# Finding the share of Sn replaced by Zr that gives Sn3PbO8 (Cmmm) a chosen density

This section searches for the share of Sn replaced by Zr that brings the density of Sn3PbO8 (Cmmm) to 7.6 g/cm³, to within 0.1 g/cm³, using PBEsol calculations in VASP. Calculations can be run only at the settings 0, 33.3, 66.7 and 100 %, so the answer has to be taken from among these values.

The search starts at 100 %, with a result of 6.4 g/cm³. The first run used a setting at one end of the available range, and its result was too low. Only settings on one side of it remain, so the next run uses 33.3 %, which gives 7.2 g/cm³. That step was in the right direction but too small, and the next run is at 0 %. It yields 7.5 g/cm³. The result lies within the tolerance, and the search stops here.